Among 15 crystals that contain potassium, we look for one whose band gap is 9.6 eV, to within 0.2 eV. Each candidate is calculated separately with PBE0, using VASP. All structures had first been relaxed with PBE, and the calculations were then done on those structures.

The following table shows the mean atomic mass for all candidates, taken as known.

| candidate | mean atomic mass (u) |
|---|---|
| KTlBr2 (P-3m1) | 101 |
| K3Cr2AgO8 (P-3m1) | 33 |
| K2TaNbO6 (R3m) | 45 |
| K5Sr2Sb3 (I4/mmm) | 74 |
| RbK3Te4Se (R3m) | 88 |
| K2SnCl6 (P4/mnc) | 46 |
| RbK3Te4Se (Ima2) | 88 |
| K3BiS4 (Cmc2_1) | 57 |
| RbK3Te4Se (Imm2) | 88 |
| KBa2PCl2 (P-6m2) | 69 |
| K2NaScF6 (Fm-3m) | 26 |
| KZrTiBiO6 (Cm) | 48 |
| K2TiF6 (P-3m1) | 27 |
| K2MgCrF6 (I4/mmm) | 27 |
| KNaLa2Ti4O12 (Imm2) | 36 |

For crystals that contain potassium, earlier results suggest a simple trend: the mean atomic mass and the band gap tend to move in opposite directions, so a higher mean atomic mass mostly means a smaller band gap. We let this trend guide the search. Our starting candidate is K3Cr2AgO8. Its band gap turns out to be 4.3 eV. That lies below the target, so we look for a lower mean atomic mass. The choice is K2NaScF6, whose mean atomic mass is 26 u, and the result is 9.6 eV. With this, the target of 9.6 eV is met, and the search among the crystals ends.